Which of 13 crystals of space group Cmmm has a maximum zone-centre phonon frequency without LO shift of 913 cm⁻¹, to within 10 cm⁻¹? The maximum zone-centre phonon frequency without LO shift is obtained candidate by candidate from rigid-ion Morse calculations in LAMMPS 22 Jul 2025. The bulk modulus of every candidate is known from earlier calculations and is given in the following table.

\begin{tabular}{lr}
\hline
candidate & bulk modulus (GPa) \\
\hline
Sr3ZrSn2O9 & 163.2 \\
ZrSnO4 & 236.4 \\
Ba2SrSn3O9 & 154.2 \\
MgZnO2 & 121.3 \\
Sr3ZrTi2O9 & 171.4 \\
Ba2SrTi3O9 & 164.5 \\
ZrGeO4 & 274.6 \\
GeSnO4 & 247.3 \\
Ba2CaTi3O9 & 166.3 \\
GeSn3O8 & 229.2 \\
SrCaZr2O6 & 169.8 \\
Ti2Sn3O10 & 219.2 \\
Ba2SrZr3O9 & 180.7 \\
\hline
\end{tabular}

Earlier calculations on crystals of space group Cmmm indicate that bulk modulus and maximum zone-centre phonon frequency without LO shift mostly rise together: a higher bulk modulus usually accompanies a higher maximum zone-centre phonon frequency without LO shift. The candidates are chosen accordingly.

Calculated first, MgZnO2 has a maximum zone-centre phonon frequency without LO shift of 702 cm⁻¹. The value lies below the target. The search therefore moves to Ti2Sn3O10, with a higher bulk modulus of 219.2 GPa, and obtains 873 cm⁻¹. By a linear estimate, the target corresponds to a bulk modulus of about 242.1 GPa. GeSnO4, whose bulk modulus of 247.3 GPa is nearest among the remaining candidates, yields 917 cm⁻¹. The target of 913 cm⁻¹ is reached by GeSnO4, with 917 cm⁻¹, after three runs.